To find out at which shear strain between [110] and [001] the mean nearest-neighbour distance of Cr3Si (Pm-3n) equals 2.313 Å within 0.001 Å, a series of PET-OMat-S runs was made in UPET. The available runs cover 0, +2.25, +4.5 and +6.75 %, and nothing in between or beyond.

The first run, at 0 %, gives 2.323 Å. An extreme setting was tried first. The value there is too high. Only one direction is left open. Setting +2.25 % is run next. It yields 2.320 Å. Drawing a straight line through the last two results puts the target near +7.5 %. The nearest setting we can use is +6.75 %, with a result of 2.313 Å. That is within the tolerance, so the search stops here.